Using the chgnet package with CHGNet 0.3.0, we search for the pressure that gives YSc2Al2N5 (R3m) a mean nearest-neighbour distance of 2.176 Å, accepting any result within 0.001 Å of this value. Only the settings 0, 1.5, 3 and 6 GPa are admissible in the runs, which means that the search proceeds over these values alone.

We begin at 0 GPa, where the calculation yields 2.189 Å. As the current result is too high and pressure usually brings the atoms closer together, the search continues on the side this indicates, with 1.5 GPa. That run gives 2.182 Å. A linear estimate based on the two latest runs puts the target near 2.8 GPa. Running at 3 GPa, the nearest available setting, we obtain 2.176 Å. That is close enough to the target, so the search stops at this point, having taken three runs.

The following table gives every run of the procedure in the sequence in which it was performed.

```
pressure (GPa)  mean nearest-neighbour distance (Å)
0                                             2.189
1.5                                           2.182
3                                             2.176
```